### Mean nearest-neighbour distance across crystals that contain selenium: finding a suitable candidate

This search covers 8 crystals that contain selenium. The goal is a mean nearest-neighbour distance of 2.0135 Å within 0.0200 Å, and candidates are calculated one after another using PBEsol in VASP. The table below gives the known mean atomic mass of each candidate.

```
candidate      structure  mean atomic mass (u)
Zn4SeS3             Pmm2                  54.6
Cu4SeSO2              P2                  49.7
SnSeO                 Cm                  71.2
Zn8SeS6O           F-43m                  50.6
In3CuSb2Se2        P-4m2                 101.2
Mg3Zn3SeO5           R32                  35.7
PdSbSe             P2_13                 102.4
ZnCdCu4Si2Se8         Pm                  70.0
```

We rely on a trend seen earlier for crystals that contain selenium: where the mean atomic mass is higher, the mean nearest-neighbour distance is mostly larger as well. This helps decide which candidate comes next. First up is In3CuSb2Se2, with a calculated mean nearest-neighbour distance of 2.6330 Å. That is above the target, so the next candidate should have a lower mean atomic mass: Mg3Zn3SeO5, whose mean atomic mass is 35.7 u. It gives 2.0035 Å. This crystal meets the target of 2.0135 Å within the tolerance, so it is the one we were looking for, found after two runs.